Which of 12 crystals of three elements has a maximum zone-centre phonon frequency without LO shift of 158.48 cm⁻¹, within 20.00 cm⁻¹? The maximum zone-centre phonon frequency without LO shift is calculated for one candidate at a time with r2SCAN+rVV10 in VASP 6.6.1.

Earlier calculations provide the volume per atom for every candidate, as given in the following table.

| candidate | structure | volume per atom (Å³) |
|---|---|---|
| TiBrN | Pmmn | 18.249 |
| GeSnO2 | P4/nmm | 15.377 |
| BSbAs2 | P-3m1 | 19.719 |
| GaInSe2 | P6_3mc | 27.021 |
| ScInN2 | R-3m | 11.998 |
| BiTeCl | P6_3mc | 33.065 |
| GeBi2Te4 | R-3m | 32.679 |
| AlClO | Pmmn | 14.632 |
| PtMoTe4 | P-6m2 | 26.035 |
| HfPtS4 | P2/m | 20.602 |
| Ga2TeS | P-6m2 | 25.880 |
| TaSnS4 | P-6m2 | 21.090 |

For crystals of three elements, previous results indicate that the maximum zone-centre phonon frequency without LO shift is mostly lower where the volume per atom is larger. The choice of candidates is guided accordingly.

HfPtS4 is calculated first. Its maximum zone-centre phonon frequency without LO shift is 351.96 cm⁻¹. Being too high, the last result points to a larger volume per atom. PtMoTe4, with 26.035 Å³, is calculated next and gives 272.56 cm⁻¹. The result is too high, so a crystal with a larger volume per atom is taken next: GaInSe2, with a volume per atom of 27.021 Å³. It gives 270.28 cm⁻¹. The last value being too high, GeBi2Te4 follows, with a larger volume per atom of 32.679 Å³. It returns 152.45 cm⁻¹. This crystal therefore meets the requirement, and the search concludes after four runs.